At what biaxial strain in the (0001) plane does InFe3O6 (R3) reach a density of 5.797 g/cm³, within 0.010 g/cm³? To find out, I run calculations with PBEsol in GPAW. Runs are possible only at the following settings: -1.5, 0, +1.5 and +3 %.

The first run, at 0 %, gives 5.968 g/cm³. The value so far is too high. Since stretching a crystal usually lowers its density, the next run moves to +1.5 %, which gives 5.884 g/cm³. Linearly, the last two runs point to about +3.1 %. The run at +3 %, as close as the settings allow, gives 5.801 g/cm³. The result is within the tolerance, so no further runs are needed. The search took three runs in total.

The runs described so far are listed below in the order in which they were done.

| strain (%) | density (g/cm³) |
|---|---|
| 0 | 5.968 |
| 1.5 | 5.884 |
| 3 | 5.801 |